**Searching crystals of space group Imm2 for a crystal with a given density**

Which of 10 crystals of space group Imm2 has a density of 5.83 g/cm³, within 0.20 g/cm³? We calculate the density one candidate at a time with SevenNet-0 in SevenNet 0.13.0. The table below lists the mean atomic mass of each candidate, which is already known.

```
candidate    mean atomic mass (u)
Zn3Te2Se                    88.39
TaNbAsP                     94.94
Na3LiZn2S4                  33.49
AlGa4PN4                    39.29
SrRu2PbO6                   59.30
Sc2Al2GaN5                  28.36
Sc2Al2GaAs5                 58.82
HfWSiGeO8                   49.25
Sc2Al2GaP5                  36.85
Sc2Al2GaSb5                 82.24
```

Among crystals of space group Imm2, a higher mean atomic mass mostly goes with a higher density, according to earlier results. The search uses this to pick candidates.

The search begins with Sc2Al2GaSb5. Its density is 4.24 g/cm³.

Too low. We therefore turn to TaNbAsP, whose mean atomic mass is higher at 94.94 u, and obtain 9.28 g/cm³.

By linear estimate from the last two results, the target lies near a mean atomic mass of 86.25 u. The closest remaining candidate, Zn3Te2Se at 88.39 u, gives 5.33 g/cm³.

The search ends without a match. The results so far and the rule that guides the search place the wanted crystal at a mean atomic mass between 88.39 u and 94.94 u, but none of the untried candidates falls in that range. The closest result is that of Zn3Te2Se, at 5.33 g/cm³.